We sought, among 14 films with (010) faces, a crystal with an ionisation energy of 7.71 eV to within 0.10 eV. Candidates were calculated one after another with LDA using SIESTA. The following table gives the band gap of the candidates, taken from earlier calculations.

| candidate | crystal structure | film | band gap (eV) |
|---|---|---|---|
| Ca2SnO4(010) | Pbam | 9.7 Å | 2.7 |
| Ga3AsP2(010) | Imm2 | 11.7 Å | 0.8 |
| ZrHf3O8(010) | Cmmm | 6.9 Å | 3.7 |
| Cd2SnO4(010) | Pbam | 5.0 Å | 0.9 |
| ZrO2(010) | – | 8 Å, Zr at the surface | 2.4 |
| Mg4CdO5(010) | Immm | 6.5 Å | 2.4 |
| K2PdO2(010) | Immm | 10.5 Å | 0.5 |
| SrW2O6(010) | C2/m | 17.6 Å | 1.2 |
| Zn2SeS(010) | Pmc2_1 | 6.8 Å | 2.0 |
| Pb2TeS(010) | – | 8 Å, S at the surface | 0.5 |
| ZrHfO4(010) | Pc | 10.1 Å | 3.4 |
| Zn2CdHg3Te6(010) | Cm | 20.1 Å | 0.8 |
| ZrSiN2F2(010) | – | 7 Å, F at the surface | 2.7 |
| Zr3Si3Br2N6F4(010) | – | 7 Å, Br at the surface | 2.7 |

Earlier results establish a tendency within films with (010) faces: those with a larger band gap mostly have a higher ionisation energy. The candidates were chosen with this in mind.

We began with Zr3Si3Br2N6F4(010), for which the ionisation energy is 5.81 eV.

To raise the result, we selected a crystal with a larger band gap: ZrHf3O8(010), at 3.7 eV. Its calculation yields 7.70 eV.

With the tolerance met, this crystal is identified as the one sought.